At which biaxial strain in the (0001) plane does the mean nearest-neighbour distance of Co5Ru (P-3m1) reach 2.476 Å, within 0.002 Å? To answer this, calculations with SevenNet-l3i5 in SevenNet 0.13.0 are run at several settings. Runs can be made at -3.6, -2.4, -1.2 and 0 %, but not at values in between or beyond these.

At −2.4 %, the initial run gives a value of 2.467 Å. The result up to this point is too low. It is known that stretching a crystal usually moves its atoms apart, so the setting has to be shifted accordingly, and with 0 % the calculation gives 2.486 Å. Drawing a straight line through the two latest results, we expect the target near −1.3 %. We therefore run at −1.2 %, the closest setting available, and obtain 2.477 Å. Since this is within the tolerance, no further runs are needed, and the search ends after three runs.